## The strain along [100] under uniaxial stress at which Sn2Pb3S5 (C2/m) reaches a given uniaxial stress

Question: at which strain along [100] under uniaxial stress does the uniaxial stress of Sn2Pb3S5 (C2/m) reach -0.9 GPa, within 0.1 GPa? Calculations with r2SCAN in VASP 6.6.1 answer it. Runs can be made only at -1.6, -0.8, +0.8 and +1.6 %. Settings in between cannot be run.

At +1.6 %, the first run gives 1.0 GPa. Because more stretching needs more tensile stress and the current value is too high, the next setting to try is -0.8 %. This yields -0.5 GPa. Draw a straight line through the last two results. It meets the target at roughly -1.44 %. Next run: -1.6 %, giving -0.9 GPa. The result is close enough to the target -0.9 GPa. No further run is needed.